Task: find the strain along [1-100] under uniaxial stress at which the minimum direct gap of MoSeS (P6_3mc) reaches 1.591 eV, within 0.005 eV. Each trial is an LDA calculation in CP2K 2026.2. For this exercise, the available settings are limited to -0.8, 0, +0.8 and +1.6 %.

At 0 %, the first run gives 1.660 eV. The value is too high. One run alone does not tell the direction, so we try +0.8 % next and get 1.625 eV. From a linear estimate based on the last two runs, the target lies near +1.58 %. The closest setting we can use is +1.6 %, giving 1.590 eV. The target of 1.591 eV is now met within the tolerance, and the search is complete.